At what biaxial strain in the (001) plane does the in-plane stress of La3TaO7 (Cmmm) come to 2.0 GPa, within 0.2 GPa? I answered this with MACE-MPA-0 calculations in MACE 0.3.16. In practice, runs were possible at the following settings and no others: -1, -0.5, +0.5 and +1 %.

A first run was made at -1 %, and the result is -2.2 GPa. It is known that more stretching needs more tensile stress. As the result up to this point was too low, this pointed towards +0.5 %, which gave 1.0 GPa. A straight line through the last two runs reaches the target at about +0.97 %. The nearest available setting is +1 %, which gives 2.0 GPa. The result is within the tolerance of the target, so the search finished after three runs.